The density of InGe2SbTe5 (P3m1) is to be brought to 5.983 g/cm³, within 0.005 g/cm³, by adjusting the strain along [1-100] under uniaxial stress. Each run is an rVV10 calculation in the unnamed plane-wave code. Only the settings -3, -1.5, 0, +1.5 and +3 % may be used for the runs.

The first calculation, at 0 %, yields 5.972 g/cm³. It is known that stretching a crystal usually lowers its density. With the current value too low, the appropriate next setting is therefore −3 %, giving 6.021 g/cm³. With the target between the values for −3 % and 0 %, the next calculation is made at −1.5 %, yielding 5.997 g/cm³. The search ends without a setting within the tolerance. Neighbouring settings −1.5 % and 0 % give results on either side of 5.983 g/cm³. Of these, 0 % is closer, with 5.972 g/cm³. Interpolating linearly places the target at about −0.7 %.